# Finding the share of As replaced by Sb that gives ZnSiAs2 (I-42d) the density we want

This example shows how to search for the share of As replaced by Sb that brings the density of ZnSiAs2 (I-42d) to 4.84 g/cm³, within 0.02 g/cm³. Each run is an LDA calculation in VASP. Only the following settings are available for the runs: 0, 25, 50, 75 and 100 %.

At 25 %, the first run comes out at 4.98 g/cm³. Too high, then. One run alone does not show the direction, so we also run at 50 %, which gives 5.09 g/cm³. We moved in the wrong direction. Going to the other side, at 0 %, gives 4.83 g/cm³. The result is close enough to the target value of 4.84 g/cm³, so no further runs are needed. Interpolating between the runs we have made, exactly 4.84 g/cm³ corresponds to about 1.7 %.